# Searching magnesium-doped crystals that contain oxygen for a target change in volume per atom

The search covers 12 magnesium-doped crystals that contain oxygen and looks for a change in volume per atom of −0.6 % ± 0.1 %. Each candidate gets its own PBEsol calculation in VASP 6.6.1.

The distance to the site's neighbours of each candidate is known from earlier calculations and appears below.

| candidate | crystal structure | defect | mean distance to neighbours (Å) |
|---|---|---|---|
| NaLiTa2O6 | R3 | Mg-doped, cell of 40 atoms | 2.165 |
| HfO2 | Pca2_1 | Mg-doped, cell of 24 atoms | 2.191 |
| TiZnO3 | C2/m | Mg-doped, cell of 30 atoms | 2.107 |
| LiVO2 | P4/mmm | Mg-doped, cell of 32 atoms | 2.020 |
| LiAlO2 | P4_12_12 | Mg-doped, cell of 32 atoms | 2.009 |
| LaYAl2O6 | R32 | Mg-doped, cell of 40 atoms | 2.009 |
| Ag2CO3 | P2_1/m | Mg-doped, cell of 36 atoms | 2.000 |
| BaNaSrClO6 | F-43m | Mg-doped, cell of 40 atoms | 2.123 |
| LaAl2BiO6 | R32 | Mg-doped, cell of 40 atoms | 2.157 |
| In2Ge2O7 | Fd-3m | Mg-doped, cell of 44 atoms | 2.049 |
| CaAgPO4 | Cmcm | Mg-doped, cell of 28 atoms | 2.026 |
| LaAuO2 | P6_3/mmc | Mg-doped, cell of 32 atoms | 2.231 |

The choice follows a trend seen in earlier results for magnesium-doped crystals that contain oxygen. Those with a larger distance to the site's neighbours mostly have a smaller change in volume per atom. The first calculation treats Mg-doped TiZnO3 and yields −0.1 %. Since the value is too high, we choose Mg-doped LaAl2BiO6, whose distance to the site's neighbours is larger at 2.157 Å. Its result is −1.1 %. The last two results, joined by a straight line, call for a distance to the site's neighbours near 2.132 Å. Among the candidates left, Mg-doped BaNaSrClO6 at 2.123 Å comes nearest and gives −0.6 %. This crystal is the one the search looks for, and the search ends after three runs.